**Finding the share of B replaced by Ga for a set lattice parameter c in CsBSe3 (P2_1/c)**

The search varies the share of B replaced by Ga until the lattice parameter c of CsBSe3 (P2_1/c) matches 6.7416 Å within 0.0200 Å, using PBE in VASP 6.6.1. Only the settings 0, 25, 50, 75 and 100 % are available for this search.

The initial setting is 100 %, and the result is 6.9893 Å.

The first result, from a setting at the end of the range, lies above the target. The remaining settings all lie on one side, and the search picks 75 % from them. This run returns 6.8033 Å.

The last step moved the right way but not far enough, so the next run goes further, to 25 %. It gives 6.4536 Å.

The runs at 25 % and 75 % enclose the target. A run at 50 %, between them, gives 6.7035 Å.

The search ends without a match. The results for 50 % and 75 %, two adjacent settings, enclose 6.7416 Å but both miss the tolerance. Of the two, 50 % comes closest with 6.7035 Å. Interpolating linearly between them gives an estimate of about 60 %.